Finding the share of Nb replaced by V that gives NbFeSb (half-Heusler) the wanted density

For NbFeSb (half-Heusler), we search for the share of Nb replaced by V that gives a density of 8.62 g/cm³, within 0.03 g/cm³. Each run uses PET-OMAD-S in UPET. Only 0, 25, 50, 75 and 100 % are available as settings for the runs.

Our first run uses 100 % and returns 8.10 g/cm³. Our first run sits at an extreme setting, and its value comes out too low. Only settings on one side remain, so we try 75 % next, which gives 8.25 g/cm³.

From the last two runs, a linear estimate gives about 13 %. The nearest setting we can use is 25 %, and it gives 8.61 g/cm³. With this result inside the tolerance, the search is complete.